This search finds the biaxial strain in its plane that gives WTe2 (single layer) a mean nearest-neighbour distance of 2.753 Å, within 0.001 Å. Each run is a SevenNet-0 calculation in SevenNet 0.13.0. Only the settings -1.5, -0.75, 0, +0.75 and +1.5 % can be computed.

Starting at 0 %, the value is 2.743 Å. The value so far is too low. Since stretching a crystal usually moves its atoms apart, the next run uses +0.75 %, which gives 2.748 Å. Drawing a straight line through the last two points puts the target near +1.50 %. At +1.5 %, the nearest available setting, the value is 2.753 Å. This is within the tolerance, so the search ends.